Effect of isotropic strain on the band gap of CdS (zinc blende)

The search determines the isotropic strain at which the band gap of CdS (zinc blende) reaches 0.94 eV to within 0.01 eV, using PBE calculations in the unnamed code. Values exist only at -2.5, -2, -1, -0.5, 0, +1, +1.5, +2, +2.5 and +3 %, with no intermediate settings.

At 0 % the result is 1.04 eV. The result exceeds the target, and a single run fixes no direction, so a trial at -2 % is made, giving 1.17 eV.

By a straight line through the two latest runs, the target lies at about +1.54 %, so +1.5 % is next, giving 0.94 eV. As this lies within the tolerance, no further runs are needed. The search took three runs.